Search log for AlGa4InP6 (R3): which biaxial strain in the (0001) plane gives a minimum direct gap of 2.26 eV, with a tolerance of 0.03 eV? Each point is an HSE06@PBE calculation in GPAW. For the structures, a prior PBEsol relaxation was used. Runs can be done at -2, -1, 0, +1 and +2 % only.

Run 1, at 0 %, comes out at 2.09 eV. This falls short of the target, but a single result does not fix the direction, so the second calculation is placed at +1 %. It comes out at 1.92 eV. A straight line through the last two runs reaches the target near -1.0 %. The nearest available setting is -1 %, which gives 2.25 eV. That is within tolerance, so the search stops here.